## Search for the strain along [11-20] under uniaxial stress that gives Mg2ZrTiS6 (R3) a target minimum direct gap

At which strain along [11-20] under uniaxial stress does Mg2ZrTiS6 (R3) have a minimum direct gap of 1.275 eV? A deviation of up to 0.007 eV is accepted. The search uses optB86b-vdW calculations run in VASP 6.6.1. The calculations used structures relaxed earlier with PBE. No runs can be made at settings other than -3, -2, -1 and 0 %.

A first run at 0 % gives 1.353 eV. Run 1 used the outermost setting. The value was above the target. Settings past this end do not exist. The search therefore continues inward with -1 %. This run gives 1.322 eV. The last change helped but fell short. The next setting, -2 %, lies further in the same direction. It gives 1.271 eV. The tolerance is met. The search concludes with three runs in total. An exact 1.275 eV would follow at roughly -1.92 %, by interpolation between runs.